Calculations with PBE+D3(BJ) in VASP were used to find the pressure at which the c-axis Drude plasma energy of PtSe2 (CdI2 type) came to 2.66 eV, to within 0.01 eV. Runs were available for 0, 0.5, 1 and 2 GPa, and only for these.

At 1 GPa, the starting point, the result was 2.71 eV.

Since the result was too high and a single run gave no direction, a second run followed at 0.5 GPa. The result was 2.66 eV. This was within the tolerance, and the search ended after two runs.